### MgZn3O4 (I-42m): setting the in-plane stress by biaxial strain in the (001) plane

Search log for MgZn3O4 (I-42m): which biaxial strain in the (001) plane gives an in-plane stress of 1.4 GPa, with a tolerance of 0.2 GPa? Each point is a PBE calculation in VASP 6.6.1. Runs can be done at -1.5, -0.75, +0.75 and +1.5 % only.

First run at -1.5 %: -1.6 GPa. Current result is too low, and more stretching needs more tensile stress. That points to +0.75 %, which comes out at 0.7 GPa. Fitting a straight line to the last pair of runs points to about +1.43 %. At +1.5 %, the nearest setting on offer, the result is 1.4 GPa. That is within tolerance, so the search stops here.